Which of 9 films with (111) faces has an ionisation energy of 4.639 eV, within 0.200 eV? The ionisation energy is calculated with LDA in CP2K 2026.2, one candidate at a time.

From earlier calculations, the candidates have the following values of band gap.

```
candidate      crystal structure                    film  band gap (eV)
Na2Te(111)          antifluorite                   8.2 Å           2.17
Ca3Cl2F4(111)                  –  9 Å, Cl at the surface           5.54
Mg2C(111)           antifluorite                  18.8 Å           1.18
Ge(111)                  diamond        13.1 Å, H-capped           0.54
Si(111)                  diamond        12.6 Å, H-capped           0.93
Ag2O(111)                  Pn-3m                   8.1 Å           0.54
CaF2(111)                      –   9 Å, F at the surface           6.78
Ca3Br2F4(111)                  –  9 Å, Br at the surface           4.30
CaCl2(111)              fluorite                   7.6 Å           5.05
```

Earlier results for films with (111) faces show that those with a larger band gap mostly have a higher ionisation energy. This guides the choice of candidates. First, Mg2C(111) is calculated, giving 2.849 eV. This is too low, so a crystal with a larger band gap is taken next: Na2Te(111), whose band gap is 2.17 eV. It gives 4.464 eV. This lies within the tolerance of the target, and the crystal is the one looked for. The search ends after two runs.